Which of 11 films with (110) faces that contain copper has a work function of 4.332 eV, within a tolerance of 0.030 eV? To answer this, the work function of individual candidates is calculated in turn with PBE in SIESTA.

Earlier calculations provide the mean nearest-neighbour distance for every candidate. These values are collected below.

```
candidate        crystal structure                     film  mean nearest-neighbour distance (Å)
Cu(110)                        fcc                    7.5 Å                                2.512
Al2CuAg(110)                     –   8 Å, Ag at the surface                                2.633
NiCu(110)                   P4/mmm                    3.5 Å                                2.422
LiGaCuPTe(110)                   –  10 Å, Cu at the surface                                2.497
Al4Cu2AgAu(110)                  –   8 Å, Au at the surface                                2.630
AlCu(110)                   P4/mmm                   10.3 Å                                2.605
TiNiCu(110)                   I4mm                    8.9 Å                                2.456
Zn2NiCu(110)                P4/mmm                    7.7 Å                                2.487
Al2Cu3Sn10(110)                  –   8 Å, Al at the surface                                2.651
Cu3Au2Sn10(110)                  –   8 Å, Au at the surface                                2.630
CuSn4(110)                       –   8 Å, Sn at the surface                                2.702
```

The choice of candidates draws on earlier results for films with (110) faces that contain copper, which indicate that a larger mean nearest-neighbour distance mostly goes together with a smaller work function.

The search begins with CuSn4(110), for which the calculation gives 3.849 eV.

To raise the result, a candidate with a smaller mean nearest-neighbour distance is selected, namely AlCu(110) (2.605 Å). It yields 4.343 eV.

The result matches the target of 4.332 eV within the tolerance, so this crystal is identified as the one sought.